Here the question is which of 16 crystals of two elements gives a maximum zone-centre phonon frequency without LO shift of 121 cm⁻¹. A deviation of 10 cm⁻¹ is allowed. The maximum zone-centre phonon frequency without LO shift is calculated candidate by candidate, using r2SCAN in GPAW.

The table below shows the mean nearest-neighbour distance for each candidate. These values come from earlier calculations.

```
candidate,structure,mean nearest-neighbour distance (Å)
PdS,P4_2/mmc,2.332
Au3Pb,Fm-3m,2.986
WSi2,P6_222,2.566
ZrH,P4_2/mmc,2.043
NaHg2,P6/mmm,3.056
ZrZn2,cubic Laves,2.746
Ag2Pb,antifluorite,2.876
LuIn3,Cu3Au type,3.219
YGa2,P6/mmm,2.670
PdTe2,CdI2 type,2.717
LiGa3,Cu3Au type,2.838
HfGe,zinc blende,2.631
SrSi2,P4_332,2.684
TiAl,P4/mmm,2.816
Si3Ge5,P-43m,2.415
PtGe,zinc blende,2.408
```

For crystals of two elements, earlier results link two properties. When the mean nearest-neighbour distance is larger, the maximum zone-centre phonon frequency without LO shift is mostly lower. The search follows this trend. The first calculation is for PtGe. It gives a maximum zone-centre phonon frequency without LO shift of 232 cm⁻¹. Too high. The next candidate needs a larger mean nearest-neighbour distance. That is WSi2, at 2.566 Å. Its result is 420 cm⁻¹. Against the rule of thumb, WSi2 moved the result away from the target. The mean nearest-neighbour distance is not the only factor. The search continues. As the result is too high, the search moves to a larger mean nearest-neighbour distance, choosing Ag2Pb (2.876 Å). This gives 119 cm⁻¹. This crystal meets the target of 121 cm⁻¹. The search is complete.